# Tuning the mean nearest-neighbour distance of CsPbBr3 (Pnma) by share of Cs replaced by Rb

I ask at which share of Cs replaced by Rb the mean nearest-neighbour distance of CsPbBr3 (Pnma) reaches 3.0780 Å, within 0.0008 Å, and answer it with PBEsol calculations in the unnamed code. Only the settings 0, 25, 50, 75 and 100 % are open to calculation.

The run at 50 % comes first and gives 3.0758 Å. That is too low, and one run does not show which way to go, so I make a second run at 0 %. It gives 3.0865 Å.

With the target enclosed by the runs at 0 % and 50 %, I take 25 % from the interval between them and obtain 3.0800 Å. I end the search without a match. Between 25 % and 50 %, two neighbouring settings, the result passes 3.0780 Å, yet both fall outside the tolerance. Of the two, 25 % comes closest with 3.0800 Å. Interpolating linearly, I place the target at about 37 %.

The following table collects the runs I have described, kept in the order I ran them.

| share replaced (%) | mean nearest-neighbour distance (Å) |
|---|---|
| 50 | 3.0758 |
| 0 | 3.0865 |
| 25 | 3.0800 |